The minimum direct gap of Pt2SnS6 (P-31m) as a function of the biaxial strain in the (0001) plane

The question here is which biaxial strain in the (0001) plane brings the minimum direct gap of Pt2SnS6 (P-31m) to 1.57 eV within 0.03 eV, and we address it with G0W0@PBE in VASP 6.6.1. All structures had previously been relaxed with PBE+D3(BJ), a different method from the one used for the properties. Because the runs could be performed only at -2, -1, 0, +1 and +2 %, the search for the wanted value is restricted to these settings.

The first run, at 0 %, gives 1.72 eV. Since the value is too high and one point gives no direction, we try -1 % next, which yields 1.88 eV. Following a linear estimate of about +0.9 % from the last two runs, we take the closest available setting, +1 %, which gives 1.56 eV. The value is therefore acceptable, and the search concludes after three runs in total.